At what pressure does the mean nearest-neighbour distance of RbCl (rock salt) reach 3.236 Å, within 0.005 Å? This is determined by calculations with SCAN in VASP 6.6.1. Only the settings 0, 0.5, 1 and 2 GPa are available for runs.

At 0 GPa, the first calculation yields 3.289 Å. The value obtained is too high. Physically, pressure usually brings the atoms closer together. The search accordingly proceeds to 0.5 GPa, with a result of 3.260 Å.

From a straight line through the last two points, about 0.91 GPa is expected to meet the target. The nearest setting is 1 GPa, and it gives 3.235 Å. The target is 3.236 Å, and this result falls within the tolerance. The search ends after three runs.